Determination of the strain along [11-20] under uniaxial stress at which Ti2Nb3CrN6 (P3m1) attains a prescribed uniaxial stress

The strain along [11-20] under uniaxial stress at which the uniaxial stress of Ti2Nb3CrN6 (P3m1) attains -3.8 GPa, to within 0.5 GPa, is to be determined. For this purpose, calculations are carried out with PET-OMat-S using UPET. The settings open to calculation are restricted to -2, -1, +1 and +2 %.

At -1 %, the first run yields -2.5 GPa.

The value obtained so far is too high. Since more stretching needs more tensile stress, the next run is made at -2 %, which gives -5.2 GPa. The target of -3.8 GPa lies between the results for the neighbouring settings -2 % and -1 %, but neither result falls within the tolerance. The closest is obtained at -1 %, with -2.5 GPa. A linear interpolation between the two results reaches the target at about -1.5 %.